**GaAs (NiAs type): finding the pressure that gives a chosen density**

The task is to find the pressure that gives GaAs (NiAs type) a density of 6.06 g/cm³, to within 0.04 g/cm³. The density is calculated with GFN1-xTB in tblite. Calculations can be run only at the settings 0, 4, 8 and 12 GPa.

The search starts at 4 GPa, where the value is 6.41 g/cm³.

The value so far is too high. It is known that pressure raises the density. The next setting is therefore 0 GPa, on the side this points to. It gives 6.07 g/cm³. This meets the target of 6.06 g/cm³ within the tolerance. The search stops after two runs.